Target: mean nearest-neighbour distance of TaNb2N3 (P-3m1) equal to 2.1753 Å ± 0.0010 Å, varying the pressure. Method: r2SCAN, run in VASP. Calculations are available only at the following settings: 0, 2.5, 5, 7.5 and 10 GPa.

Starting at 0 GPa, the result is 2.1945 Å. It is known that pressure usually brings the atoms closer together. With the present value too high, the next run uses 2.5 GPa and gives 2.1893 Å. Assuming a straight line through the last two results, the target lies near 9.2 GPa. The run is made at the closest available setting, 10 GPa, and gives 2.1747 Å. With this result the target of 2.1753 Å is reached within the tolerance, and the search stops.